A target lattice parameter c of 15.2106 Å for TiNbCN (R3m), within 0.0200 Å, is approached by varying the share of C replaced by Cl, with each run computed using r2SCAN in the unnamed code. Only the settings 0, 7.69, 14.29 and 25 % were accessible to the calculations.

The first run, at 25 %, gives 15.5451 Å. The value from the first run at an extreme setting was found to be too high, which left settings on one side only. 14.29 % was taken next and gave 15.3839 Å. A linear estimate from the last two runs places the target near 2.8 %, so the closest available setting, 0 %, is used next and yields 15.2245 Å. The target of 15.2106 Å is thus met within the tolerance, and no further runs were required.